The task is to find the biaxial strain in the (0001) plane at which the strain normal to the plane of TiMoTe4 (P-6m2) reaches -1.010 %, within 0.200 %. Calculations with rev-vdW-DF2 in Quantum ESPRESSO answer it. Settings are fixed in advance. They are -3, -1.5, +1.5 and +3 %, and runs are possible at these only.

The search starts at -3 %. The result is 2.815 %. The value so far is too high. It is known that a crystal that is stretched in a plane usually gets thinner across it. The next setting is therefore -1.5 %. It gives 1.492 %.

The last two runs define a straight line. It meets the target near +1.3 %. The run is made at +1.5 %, the nearest setting, and gives -0.973 %. This is within the tolerance. The search ends.